# Locating the wanted change in volume per atom among point defects in crystals that contain molybdenum

Which of 13 point defects in crystals that contain molybdenum has a change in volume per atom of 1.352 %, within 0.200 %? Candidates are calculated one at a time with rev-vdW-DF2 in VASP. Each candidate's distance to the site's neighbours, as obtained in earlier calculations, is given here.

```json
[
  {"candidate": "TaMoTe2Se2", "crystal structure": "P3m1", "defect": "25% Bi, +1.2% biaxial strain in the (0001) plane", "mean distance to neighbours (Å)": 2.97},
  {"candidate": "NbMo3Se4S4", "crystal structure": "Pm", "defect": "12.5% Sb", "mean distance to neighbours (Å)": 2.88},
  {"candidate": "TaMoSe3S", "crystal structure": "P3m1", "defect": "Br-doped, cell of 24 atoms", "mean distance to neighbours (Å)": 2.63},
  {"candidate": "Mo4Se5S3", "crystal structure": "P3m1", "defect": "6.67% P", "mean distance to neighbours (Å)": 2.43},
  {"candidate": "NbWMo2S8", "crystal structure": "Pmm2", "defect": "Sb-doped, cell of 24 atoms", "mean distance to neighbours (Å)": 2.59},
  {"candidate": "Mo4Te6SeS", "crystal structure": "Pm", "defect": "Fe-doped, cell of 24 atoms", "mean distance to neighbours (Å)": 2.65},
  {"candidate": "WMoSe3S", "crystal structure": "P3m1", "defect": "Br-doped, cell of 36 atoms", "mean distance to neighbours (Å)": 2.65},
  {"candidate": "WMoSe2S2", "crystal structure": "Pm", "defect": "25% P", "mean distance to neighbours (Å)": 2.42},
  {"candidate": "MoSeS", "crystal structure": "P-6m2", "defect": "Sb-doped, +2% biaxial strain in the (0001) plane, cell of 24 atoms", "mean distance to neighbours (Å)": 2.78},
  {"candidate": "WMo3Te8", "crystal structure": "P-6m2", "defect": "As-doped, cell of 36 atoms", "mean distance to neighbours (Å)": 2.54},
  {"candidate": "MoTeSe", "crystal structure": "P-3m1", "defect": "P-doped, cell of 24 atoms", "mean distance to neighbours (Å)": 2.41},
  {"candidate": "Mo2SeS3", "crystal structure": "P2_1/m", "defect": "8.33% P", "mean distance to neighbours (Å)": 2.42},
  {"candidate": "WMoTeSe3", "crystal structure": "P3m1", "defect": "Bi-doped, cell of 36 atoms", "mean distance to neighbours (Å)": 2.85}
]
```

Earlier results for point defects in crystals that contain molybdenum indicate that those with a larger distance to the site's neighbours mostly have a larger change in volume per atom, and the search uses this.

1. The search starts with P-doped MoTeSe, whose change in volume per atom comes out as -1.085 %.
2. Next, with a larger distance to the site's neighbours: Fe-doped Mo4Te6SeS (2.65 Å), giving -0.617 %.
3. Too low. A candidate with a larger distance to the site's neighbours is next, Bi-doped WMoTeSe3 (2.85 Å), which gives 3.345 %.
4. A straight line through the last two results puts the target at a distance to the site's neighbours of about 2.75 Å. Of the remaining candidates, Sb-doped MoSeS comes nearest (2.78 Å) and gives 1.257 %.

This crystal is the match, found after four runs.